### Finding the strain along [100] under uniaxial stress at which Si5SnC4 (Cm) reaches a given uniaxial stress

Question: which strain along [100] under uniaxial stress gives Si5SnC4 (Cm) a uniaxial stress of −3.08 GPa, to within 0.30 GPa? Runs with VASP at the PBEsol level settle it. No setting other than -2, -1, +1 and +2 % can be run.

At +1 %, the starting value is 1.33 GPa. −2 % is run next, because the value is too high and more stretching needs more tensile stress. It gives −2.96 GPa. That matches −3.08 GPa within tolerance, so the search stops here, after two runs.